Minimum direct gap across crystals of three elements and choice of a crystal with the wanted value

Among 11 crystals of three elements, one with a minimum direct gap of 2.1 eV to within 0.2 eV was sought. Candidates were calculated one at a time with HSE06 in the unnamed code. All crystal structures were relaxed beforehand with PBEsol. For each candidate, the known mean atomic mass is given in the following table.

| candidate | structure | mean atomic mass (u) |
|---|---|---|
| InCuO2 | P6_3/mmc | 53 |
| Al2BiSb | R3m | 96 |
| InAlSb2 | P3m1 | 96 |
| GaAlAs2 | R3m | 62 |
| ZrGeO4 | P4/nbm | 38 |
| LaNbSe4 | C2/c | 91 |
| LaYO3 | R3c | 55 |
| AlBiO3 | R3c | 57 |
| Al4Sb3As | Amm2 | 69 |
| HfWO5 | Pmc2_1 | 63 |
| WSnO5 | Pm | 55 |

Among crystals of three elements, a higher mean atomic mass has mostly gone with a smaller minimum direct gap in earlier results, and the choice of candidates follows this trend.

1. The first candidate is Al2BiSb, with a calculated minimum direct gap of 1.1 eV.
2. Below target. Next is LaNbSe4, chosen for its lower mean atomic mass (91 u), with the result 0.5 eV.
3. Contrary to the rule of thumb, the value for LaNbSe4 lies further from the target, which indicates that the mean atomic mass alone does not decide the outcome. Since the value falls short, a candidate with a lower mean atomic mass comes next. That is Al4Sb3As (69 u), which gives 1.1 eV.
4. Since the value is below the target, the next choice is AlBiO3, whose mean atomic mass is lower at 57 u. The result is 4.0 eV.
5. Next, HfWO5 is chosen, since its mean atomic mass of 63 u lies nearest to 65 u, where a straight line through the last two results meets the target. It gives 2.0 eV.

Hence this crystal is the one being looked for, and no further candidates need to be examined.